A volume per atom of 14.46 Å³, within 0.03 Å³, was sought for KLiNb2O6 (C2) by varying the biaxial strain in the (001) plane. All runs were performed with PET-MAD-S 1.6 in UPET 0.3.1. No settings other than 0, +0.8, +1.6 and +2.4 % can be used in the calculations.

A first run was made at 0 % and gave 13.83 Å³. Because stretching a crystal usually gives it more volume, a value that is too low indicates on which side the next setting should lie. Accordingly, +0.8 % was tried, with a result of 14.05 Å³.

According to a straight line through the two latest results, the target lies at about +2.29 %. At +2.4 %, the nearest possible setting, 14.48 Å³ was obtained. The target is thus reached at +2.4 %, with 14.48 Å³.